Finding the biaxial strain in the (11-20) plane that gives TiSi4C5 (R3m) a chosen mean nearest-neighbour distance

Goal: a mean nearest-neighbour distance of 1.927 Å for TiSi4C5 (R3m), within 0.003 Å, by choosing the biaxial strain in the (11-20) plane. Method: PBE, run in VASP 6.6.1. Runs are available only at -2.4, -1.2, 0, +1.2 and +2.4 %.

The search starts at 0 %, which gives 1.911 Å. So far the value is too low. We know that stretching a crystal usually moves its atoms apart. The search therefore moves to +2.4 %. The result is 1.929 Å. The result is close enough to 1.927 Å. The search is complete after two runs. An interpolation between runs places exactly 1.927 Å at about +2.13 %.